The task is to find, among 13 crystals of four elements, one whose band gap is 1.08 eV within 0.10 eV. The band gap comes from PBEsol0 calculations in the unnamed code, run for one candidate at a time. The crystal structures were relaxed with PBE beforehand, and these calculations use those geometries. The table below gives the known mean atomic mass of each candidate.

```
candidate	mean atomic mass (u)
LaLu2BiO6 (P-3m1)	79.38
Li2NbBiO6 (R3)	41.18
TaBi2PO8 (Cm)	63.16
LaScAl2O6 (P2_1/c)	33.38
Ba2ZnMoO6 (Fm-3m)	53.20
YTiAl2O6 (I-42m)	28.67
Li2TaNbO6 (R3)	38.37
AlInSbAs (P3m1)	84.62
YAl2BiO6 (I-42m)	44.78
Sc2SiGeO7 (Cm)	27.51
Y2TaPO8 (Cm)	43.14
Zr2HfTiO8 (P1)	44.73
Li2NbSbO6 (R3)	32.45
```

For crystals of four elements, earlier results link a higher mean atomic mass to a smaller band gap in most cases. This is used to pick the next candidate.

First up is YTiAl2O6. Its band gap comes out at 3.19 eV. To bring the value down, the next candidate has a higher mean atomic mass: Ba2ZnMoO6 (53.20 u). The result is 4.27 eV. The result for Ba2ZnMoO6 moved away from the target, against the rule of thumb, so the mean atomic mass is not all that matters here. The search goes on. To bring the value down, the next candidate has a higher mean atomic mass: AlInSbAs (84.62 u). The result is 1.05 eV. The value is acceptably close to 1.08 eV, which makes this crystal the answer.